Question: for which biaxial strain in the (001) plane is the density of LaMg7 (P4/mmm) equal to 2.587 g/cm³, within 0.004 g/cm³? I settle it with calculations at the PBEsol level in the unnamed plane-wave code. For the calculations, I am limited to -2, -1, 0, +1 and +2 %.

My first calculation is at −2 %, and the result is 2.654 g/cm³. With the value too high, I use the fact that stretching a crystal usually lowers its density and pick −1 % next. This gives 2.631 g/cm³. From the last two points, a straight line gives roughly +0.9 %. The closest setting I can use is +1 %, and it gives 2.586 g/cm³. I am now within the tolerance of the target and stop after three runs.

The table below lists every run I made, in the order I made them.

```
strain (%),density (g/cm³)
-2,2.654
-1,2.631
1,2.586
```